This example searches 14 crystals of four elements for a minimum direct gap of 4.432 eV, within 0.200 eV. Using VASP 6.6.1 with HSE06, we calculate the candidates one by one. Before these calculations, the structures had been relaxed with another method, r2SCAN.

We start from the mean atomic mass, which is known for all candidates. It is listed here:

<table>
<tr><th>candidate</th><th>mean atomic mass (u)</th></tr>
<tr><td>Zn3CdTe2Se2 (P3m1)</td><td>90.21</td></tr>
<tr><td>Zn3CdSe2S2 (P3m1)</td><td>66.33</td></tr>
<tr><td>ZrHf2TiO8 (C222)</td><td>52.01</td></tr>
<tr><td>ScAl2GaO6 (P-3m1)</td><td>26.46</td></tr>
<tr><td>Ba2CdSe2F2 (P-4m2)</td><td>83.29</td></tr>
<tr><td>AlGaIn2Sb4 (P-4m2)</td><td>101.67</td></tr>
<tr><td>CaCdC2O6 (R-3)</td><td>27.25</td></tr>
<tr><td>KLaTi2O6 (P4/mmm)</td><td>36.97</td></tr>
<tr><td>VCu3Se2S2 (Cmm2)</td><td>57.96</td></tr>
<tr><td>Al2GaInSb4 (P3m1)</td><td>90.69</td></tr>
<tr><td>AlB2SbP2 (P3m1)</td><td>38.72</td></tr>
<tr><td>Sr3HfSn2O9 (P4/mmm)</td><td>54.85</td></tr>
<tr><td>ScZn4AlO7 (P6_3/mmc)</td><td>34.27</td></tr>
<tr><td>AlGaIn2Sb4 (Pmm2)</td><td>101.67</td></tr>
</table>

Earlier results for crystals of four elements show that those with a higher mean atomic mass mostly have a smaller minimum direct gap, and this guides the choice of candidates.

We begin with Sr3HfSn2O9. Its minimum direct gap comes out as 4.029 eV.

Below the target: a lower mean atomic mass is needed, and ZrHf2TiO8, at 52.01 u, gives 4.569 eV.

This crystal therefore meets the target, and the search stops after two runs.